Which of 10 crystals of space group P222_1 has a volume per atom of 24.93 Å³, within 0.90 Å³? Candidates are calculated one after another with PBE, run in VASP 6.6.1.

For guidance, the already known mean atomic mass of every candidate is tabulated below.

| candidate | mean atomic mass (u) |
|---|---|
| ZrSnSe2S2 | 72 |
| BC2O | 13 |
| AlGa2InP4 | 51 |
| AlGaIn2N4 | 48 |
| AlGaAsN | 46 |
| BPC2 | 16 |
| AlInSbAs | 85 |
| GaInSbN | 80 |
| CdHgSeS | 106 |
| GaInSbP | 84 |

Earlier results for crystals of space group P222_1 show that those with a higher mean atomic mass mostly have a larger volume per atom. This was used to guide the choice.

1. For BPC2, taken first, the volume per atom is 8.35 Å³.
2. The result is too low, so a crystal with a higher mean atomic mass is taken next: ZrSnSe2S2, with 72 u. It gives 33.73 Å³.
3. From a straight line through the two latest results, a mean atomic mass of about 53 u is expected to meet the target. AlGa2InP4, with 51 u, is nearest among the remaining ones. Result: 22.15 Å³.

No crystal was found after three runs. A mean atomic mass between 51 u and 72 u is indicated by the results and by the rule that guided the search. No untried candidate lies in this interval. The nearest value obtained was 22.15 Å³, for AlGa2InP4.